### Finding the biaxial strain in the (001) plane that gives NbW2Mo (P2/m) a chosen Fermi velocity

For NbW2Mo (P2/m), the aim is a Fermi velocity of 7.690 ×10⁵ m/s, within 0.010 ×10⁵ m/s. The biaxial strain in the (001) plane is varied, and each setting is calculated with AM05 in VASP 6.6.1. Runs can be carried out at -1, 0, +1 and +2 %, and at no other setting.

The search begins at 0 %, which yields 7.811 ×10⁵ m/s. Since the value is too high and one run gives no trend, a further run follows at +1 %. It gives 7.715 ×10⁵ m/s.

Since the last step fell short, the setting is pushed further to +2 %. The result is 7.663 ×10⁵ m/s. No available setting meets the target of 7.690 ×10⁵ m/s. The results for +1 % and +2 % lie on either side of it. +1 % comes closest, at 7.715 ×10⁵ m/s. Linear interpolation places the target near +1.5 %.